### Selection of a crystal with a target minimum direct gap from crystals of space group C2 that contain oxygen

A minimum direct gap of 4.325 eV, within 0.100 eV, was sought among 12 crystals of space group C2 that contain oxygen by calculating one candidate at a time with G0W0@PBE in VASP. The crystal structures had previously been relaxed with PBE. For all candidates, the mean atomic mass is known in advance, as listed below.

\begin{tabular}{lr}
\hline
candidate & mean atomic mass (u) \\
\hline
Si2SnO6 & 30.1 \\
SnSiO4 & 35.1 \\
Si2CO6 & 18.2 \\
HfSi2O6 & 36.7 \\
Zr2GeO6 & 39.0 \\
ScInSi2O7 & 29.8 \\
ScGaSi2O7 & 25.7 \\
GePb2O6 & 64.8 \\
LiAlAs2O7 & 26.9 \\
AlGaN2O8 & 21.1 \\
LiTaNbAgO6 & 48.5 \\
ScB3O6 & 17.3 \\
\hline
\end{tabular}

In the search, use was made of the tendency, seen in earlier results for crystals of space group C2 that contain oxygen, of a higher mean atomic mass to go mostly with a smaller minimum direct gap. The search was begun with SnSiO4, for which 4.851 eV was obtained. This result is too high, so a candidate with a higher mean atomic mass was taken next: Zr2GeO6, with a mean atomic mass of 39.0 u. It gave 6.578 eV. For Zr2GeO6, the value departed from the target, showing that the mean atomic mass is not all that matters. The search went on. As the value exceeded the target, LiTaNbAgO6, whose mean atomic mass is higher at 48.5 u, was calculated next and gave 4.369 eV. The search ended with LiTaNbAgO6, whose value of 4.369 eV meets the target of 4.325 eV.